Using w2dynamics with PBEsol+DMFT, candidates among 16 crystals of two elements are calculated one by one until one has a maximum lasting d-shell moment of 0.482 μB, within 0.100 μB. The crystal structures were relaxed beforehand with r2SCAN. The DMFT results are for the paramagnetic state at 600 K. Known maximum instantaneous d-shell moment values for the candidates, from earlier calculations:

```
candidate           max. instantaneous moment of a d shell (μB)
TaPd8 (I4/mmm)                                            0.726
MoB2 (R-3m)                                               1.720
VPt (Pmma)                                                1.971
FePd3 (Cu3Au type)                                        3.121
VGe2 (P6_222)                                             1.909
MnN (zinc blende)                                         2.322
Ga2Ru (Fddd)                                              1.461
MoB2 (P6/mmm)                                             1.746
TaNb (R-3m)                                               1.724
RhSn (NiAs type)                                          1.129
Ta3Mo2 (I4/mmm)                                           1.718
NbB2 (P6/mmm)                                             1.678
TiGe (Pnma)                                               1.642
Mn3Ga (Cu3Au type)                                        3.430
Ta6Nb (C2/m)                                              1.730
NiRh2 (Immm)                                              1.301
```

Guide for the choice: in earlier results for crystals of two elements, maximum instantaneous d-shell moment and maximum lasting d-shell moment mostly rise together.

First candidate: NiRh2, with a maximum lasting d-shell moment of 0.212 μB. The result lies below the target. The next candidate therefore has a larger maximum instantaneous d-shell moment: Ga2Ru, at 1.461 μB, which gives 0.043 μB. Ga2Ru does not fit the trend and moves the value away from the target. The maximum instantaneous d-shell moment cannot be the whole story. To bring the value up, MoB2 (P6/mmm) is chosen (maximum instantaneous d-shell moment 1.746 μB, larger). Result: 0.148 μB. To bring the value up, VPt is chosen (maximum instantaneous d-shell moment 1.971 μB, larger). Result: 0.488 μB. This is the crystal that was looked for, so the search stops here.